TiAl (P4/mmm): setting the volume per atom with the biaxial strain in the (001) plane

At what biaxial strain in the (001) plane does the volume per atom of TiAl (P4/mmm) come to 16.736 Å³, within 0.030 Å³? Calculations with MEAM in LAMMPS answer this. The available settings are limited to -1.5, 0, +1.5 and +3 %.

We start at +3 % and get 16.837 Å³.

Our current value is too high, and stretching a crystal usually gives it more volume. The search therefore moves to 0 %, which gives 16.548 Å³.

The last two runs, joined by a straight line, put the target at roughly +2.0 %. At +1.5 %, the closest setting to that, the result is 16.727 Å³.

That is within the tolerance, so the search ends here.